At which share of As replaced by P does K2NaAlAs2 (Ibam) have a density of 2.75 g/cm³, within 0.04 g/cm³? We answer this question with PBE calculations in the unnamed code. For this question, the available settings are 0, 25, 50, 75 and 100 %, and we cannot compute any values in between.

The search starts at 25 %, where the result is 2.58 g/cm³.

Because the result is too low and one run gives no direction, we add a run at 50 %, which yields 2.41 g/cm³.

The last step goes in the wrong direction, so we try 0 %, on the other side. This gives 2.75 g/cm³.

This result, 2.75 g/cm³ at 0 %, lies close enough to 2.75 g/cm³, and we stop after three runs.

To keep track of the steps, the table below sets out every run in the order in which it happens.

```
share replaced (%)	density (g/cm³)
25	2.58
50	2.41
0	2.75
```